Here the minimum direct gap of K2SrH2Br2 (P4/mmm) should come out at 3.33 eV, within 0.02 eV. The unknown is the pressure. We search for it with r2SCAN+D3(BJ) runs in GPAW. Only a fixed set of settings is allowed: 0, 2, 4 and 8 GPa.

The first run is at 4 GPa. It gives 3.25 eV. That is too low. One run cannot show which way to go, so we try a second setting, at 8 GPa. It gives 3.10 eV. From the last two runs, a linear estimate gives roughly 1.9 GPa. The closest setting we can use is 2 GPa. There the value is 3.34 eV. The target is met, so the search finishes.